**Finding a match for a given longitudinal speed of sound in crystals of space group P4/mmm**

Which of these 16 crystals of space group P4/mmm has a longitudinal speed of sound of 4.721 km/s, within 0.100 km/s? We calculate the longitudinal speed of sound one candidate at a time, using MACE-MPA-0 in MACE. Mean nearest-neighbour distance for each candidate, known from earlier calculations:

```
candidate  mean nearest-neighbour distance (Å)
CoRuMo2                                 2.6600
SrCaCu2O4                               2.1128
LaHf2AgO6                               2.2125
YSc2GaN4                                2.1287
Mn2ZnAl                                 2.6145
Fe2PdPt                                 2.6971
GeSnSeS                                 2.8500
NaCuO                                   2.0440
NbCu6Mo                                 2.5777
Co4Ni5Mo3                               2.5231
Mg2ZrHfO6                               2.1675
BaSnSO2                                 2.3955
RbMg4As2P                               2.7803
AlInIr6                                 2.7237
LiLaSn2O6                               2.1905
TaAlRu2                                 2.6729
```

Earlier results for crystals of space group P4/mmm show that a larger mean nearest-neighbour distance mostly goes with a lower longitudinal speed of sound. This guides the choice. SrCaCu2O4 is calculated first and gives 6.191 km/s. Too high. We choose Co4Ni5Mo3, with a larger mean nearest-neighbour distance of 2.5231 Å. It gives 5.800 km/s. Too high, so we look for a larger mean nearest-neighbour distance. RbMg4As2P has 2.7803 Å. It gives 3.821 km/s. A linear estimate puts the target at about 2.6633 Å in mean nearest-neighbour distance. The nearest candidate left is CoRuMo2, with 2.6600 Å. Result: 6.057 km/s. By a straight line through the last two results, the target lies near 2.7319 Å in mean nearest-neighbour distance. AlInIr6 is closest at 2.7237 Å. It gives 4.766 km/s. This is the crystal that was looked for. The search ends after five runs.